The question is which of 13 crystals of three elements reaches a longitudinal speed of sound of 4.1 km/s, with a tolerance of 0.2 km/s. PET-OMat-S calculations in UPET 0.3.1 test one candidate at a time.

Each candidate's mean nearest-neighbour distance is known from earlier calculations and appears in the following table.

```
candidate     structure  mean nearest-neighbour distance (Å)
HfAlAu     half-Heusler                                2.720
LiYTe2              R3m                                2.869
NbVO4              Imm2                                1.912
BaSnS2             R-3m                                3.056
ZnAl4Pd            I422                                2.626
TaMnO4             C2/m                                1.905
TiTaSi4            F222                                2.549
RuMoSi     half-Heusler                                2.514
PtRhPb4            I422                                2.978
HfTa2N3           P-6m2                                2.253
Ta2VC3             Immm                                2.177
Co5Ni2Pt3          P3m1                                2.504
CoNi2Pt2           Imm2                                2.480
```

The choice rests on earlier results for crystals of three elements, in which a larger mean nearest-neighbour distance mostly comes with a lower longitudinal speed of sound.

The search starts with LiYTe2, which gives 2.5 km/s.

The result is too low. Next is Co5Ni2Pt3, whose mean nearest-neighbour distance is smaller at 2.504 Å, and it gives 4.8 km/s.

Linear estimate from the last two results: a mean nearest-neighbour distance of about 2.615 Å. The closest remaining candidate is ZnAl4Pd, at 2.626 Å, giving 5.0 km/s.

Contrary to the rule of thumb, ZnAl4Pd lands further from the target. Mean nearest-neighbour distance alone does not decide the outcome, and the search continues. Since the value is too high, HfAlAu follows, with its larger mean nearest-neighbour distance of 2.720 Å. The result is 4.2 km/s.

This crystal is the one that was looked for, so the search ends here.